## Pressure needed for a given lattice parameter a in ZrPbSeO2 (P4/mmm)

This entry records a search for the pressure at which ZrPbSeO2 (P4/mmm) attains a lattice parameter a of 4.091 Å to within 0.004 Å, using PBEsol in the unnamed code. For this question the available runs cover 0, 3, 6 and 12 GPa only.

The search begins at 3 GPa, where the result is 4.114 Å. So far the result is too high. It is known that pressure usually shortens the lattice parameters, so 12 GPa is the natural next step, and it gives 4.050 Å.

A straight line through the last two runs reaches the target at about 6.2 GPa. The nearest available setting is 6 GPa, which gives 4.091 Å. The value is close enough to the target of 4.091 Å, which ends the search after three runs.